Searching crystals that contain indium for a target mean nearest-neighbour distance

Among 11 crystals that contain indium, which one has a mean nearest-neighbour distance of 2.6832 Å, to within 0.0100 Å? Each candidate is calculated in turn with LDA, using GPAW.

For every candidate, the mean atomic mass is already known and is given in the following table.

```
candidate   structure  mean atomic mass (u)
Nb3In           Pm-3n                  98.4
Y3In2Ag         P-3m1                 100.7
In3SbP2         I-4m2                  88.0
GaInSe2         P-3m1                  85.6
InTe         P6_3/mmc                 121.2
InCoCuAu        F-43m                 108.6
Al2InBiAs2       P3m1                  87.9
InAlSb2          Ima2                  96.3
GaInP2          P-4m2                  61.6
Ga2InAs3         P3m1                  79.8
Al3InAsP3        Pmm2                  45.5
```

Among crystals that contain indium, a higher mean atomic mass has mostly gone with a larger mean nearest-neighbour distance in earlier results. This helps us decide which candidate to try.

The first candidate is Ga2InAs3, whose mean nearest-neighbour distance comes out at 2.4616 Å. Since the value is too low, we try Y3In2Ag, whose mean atomic mass is higher at 100.7 u. The result is 3.0998 Å. A linear estimate from the last two results suggests a mean atomic mass of about 87.1 u. Among those left, Al2InBiAs2 is nearest, with 87.9 u. Its result is 2.5411 Å. From a straight line through the two most recent results, we need a mean atomic mass of about 91.2 u. In3SbP2, with 88.0 u, is the closest of the remaining candidates and gives 2.5784 Å. To bring the value up, we pick a crystal with a higher mean atomic mass: Nb3In, at 98.4 u. This gives 2.6822 Å. That is within the tolerance, so the search ends here after five runs.